We ask at which strain along [100] under uniaxial stress the volume per atom of Pb2TeS (P4/mmm) reaches 31.66 Å³, within 0.02 Å³. We answer this with MACE-MPA-0 calculations in MACE. Calculations are available only at -1.5, -0.75, 0, +0.75 and +1.5 %.

The initial setting is +0.75 %. It yields 31.85 Å³. The result to date is too high. The next step follows from the fact that stretching a crystal usually gives it more volume. Setting 0 % gives 31.76 Å³. The last two runs define a straight line. This line meets the target at about -0.83 %. We use -0.75 %, the nearest available setting, and obtain 31.67 Å³. It matches 31.66 Å³ within the tolerance. The search ends after three runs.